The aim of this search is to find the strain along [010] under uniaxial stress at which the mean nearest-neighbour distance of Al8SbAs7 (Pm) reaches 2.4712 Å, within 0.0004 Å. The question is answered with PBEsol calculations in VASP 6.6.1. For this question, the available settings are -2.4, -1.2, 0, +1.2 and +2.4 %. Runs at any setting in between cannot be made.

Starting at 0 %, the calculation returns 2.4695 Å. Stretching a crystal usually moves its atoms apart, as is known from physics. With the current value too low, this fixes the side on which the next setting lies, and +1.2 % was therefore run. Its result was 2.4714 Å. This is within the tolerance, and the search ends here after two runs.